To locate the share of Se replaced by S that brings the mean nearest-neighbour distance of HfSe2 (single layer) to 2.569 Å (tolerance 0.005 Å), we carried out a series of PET-MAD-S 1.6 calculations with UPET. Calculations are available only at the following settings: 0, 16.7, 66.7, 83.3 and 100 %.

The first run, at 16.7 %, gives 2.614 Å.

This lies above the target. A second run at 66.7 %, needed to determine the direction of change, yields 2.572 Å. With the target of 2.569 Å reproduced within the tolerance, the search is complete.